To find the biaxial strain in the (100) plane giving InAlSb2 (Cm) a strain normal to the plane of -0.44 % (tolerance 0.10 %), a series of PBE calculations was carried out in Quantum ESPRESSO. Runs can be carried out at -1, -0.5, +0.5 and +1 %, and nowhere in between.

The search begins at -0.5 %, which gives 0.48 %.

At this stage the result is too high. It is known that a crystal that is stretched in a plane usually gets thinner across it, so the search moved to +0.5 %, which gave -0.42 %.

This meets the target within the tolerance, so the search is complete after two runs.